We're looking among 13 crystals that contain sulfur for one with a minimum direct gap of 1.5 eV, to within 0.1 eV. We work through them one by one, using HSE06@PBE in GPAW 26.7.0. The atomic positions and cells were relaxed with PBEsol first. Here's the mean atomic mass of each candidate, which we already know:

```json
[
  {"candidate": "Cd2HgS3 (I-4m2)", "mean atomic mass (u)": 87},
  {"candidate": "Mg5HgS6 (P3m1)", "mean atomic mass (u)": 43},
  {"candidate": "Na3PS4 (I-43m)", "mean atomic mass (u)": 29},
  {"candidate": "BeCd2HgS4 (Pmm2)", "mean atomic mass (u)": 70},
  {"candidate": "SiSnS4 (C2)", "mean atomic mass (u)": 46},
  {"candidate": "Cd6Se5S (P3m1)", "mean atomic mass (u)": 92},
  {"candidate": "CdHgS2 (P-4m2)", "mean atomic mass (u)": 94},
  {"candidate": "ZnSiCS (P3m1)", "mean atomic mass (u)": 34},
  {"candidate": "ZnAg2SnS4 (I-42m)", "mean atomic mass (u)": 66},
  {"candidate": "KS (P-62m)", "mean atomic mass (u)": 36},
  {"candidate": "HfSO (P2_13)", "mean atomic mass (u)": 76},
  {"candidate": "BaCa2S3 (P-3m1)", "mean atomic mass (u)": 52},
  {"candidate": "LaYS3 (P3m1)", "mean atomic mass (u)": 65}
]
```

In crystals that contain sulfur, the trend from earlier results is that the minimum direct gap is mostly smaller where the mean atomic mass is higher. We'll let that guide the choice.

Our first calculation is for LaYS3, and it gives 3.2 eV.

Too high. Next is CdHgS2, whose mean atomic mass is higher at 94 u, and it gives 1.2 eV.

Fitting a straight line through the last two results, we'd want a mean atomic mass of roughly 90 u. Cd6Se5S comes closest among the rest at 92 u. It gives 1.5 eV.

That matches the target of 1.5 eV within the tolerance, so this crystal is the one we wanted.